Identifying a crystal with a specified ionisation energy among films with (100) faces

The aim is to find which of 14 films with (100) faces has an ionisation energy of 5.176 eV, within 0.090 eV. The ionisation energy is calculated for one candidate at a time with PBE in VASP.

Values of the band gap from earlier calculations are available for the candidates and are summarised below.

```
candidate         crystal structure             film  band gap (eV)
YSc5N6(100)                    C2/m            9.7 Å          0.432
ZnSnO3(100)                    C2/m           10.4 Å          1.588
ZrHfO4(100)                    Pmmn            5.4 Å          2.606
Pb6SeS5(100)                   C2/m           19.2 Å          0.346
Ga2In3P5(100)                 I-4m2            6.1 Å          0.506
SiGe(100)                      Pmma  5.9 Å, H-capped          1.574
Ge3Sn2(100)                    C2/m  6.2 Å, H-capped          1.081
Mg4ZnS5(100)                   C2/m            5.3 Å          1.523
Si2CN4(100)                    Aea2           11.1 Å          3.734
MnCdS2(100)                  Pmn2_1            4.1 Å          1.006
Zn3Cd2TeSe4(100)               Imm2            4.2 Å          1.955
Zn2CdS3(100)                  I-4m2            3.9 Å          2.362
Sr2HfSnO6(100)                 I4/m            8.7 Å          2.416
GaIn2As3(100)                  Imm2            8.5 Å          0.864
```

For films with (100) faces, earlier results indicate that the ionisation energy is mostly higher when the band gap is larger. This rule guided the next choice. Starting with GaIn2As3(100), the calculated ionisation energy is 4.913 eV. Because the result is too low, MnCdS2(100) is calculated next, as its band gap of 1.006 eV is larger. It gives 5.097 eV. The search ends here, as this crystal fits the target. In total, two runs were made.